Which biaxial strain in the (001) plane gives Co3Ni3Pd2 (Pm) a volume per atom of 12.523 Å³, to within 0.030 Å³? We find out by calculating with MACE-MPA-0 in MACE 0.3.16. We can only run calculations at -2, -1, 0, +1 and +2 %, so those are the settings we have to work with.

We start at 0 % and get 12.222 Å³.
Right now we are too low. Here the physics helps: stretching a crystal usually gives it more volume. That points us to +1 %, which gives 12.374 Å³.
The linear estimate from the last two runs puts the target at about +2.0 %. So we go to +2 %, the nearest setting we have, which gives 12.524 Å³.
We are within the tolerance now, so we can stop. In total it takes three runs.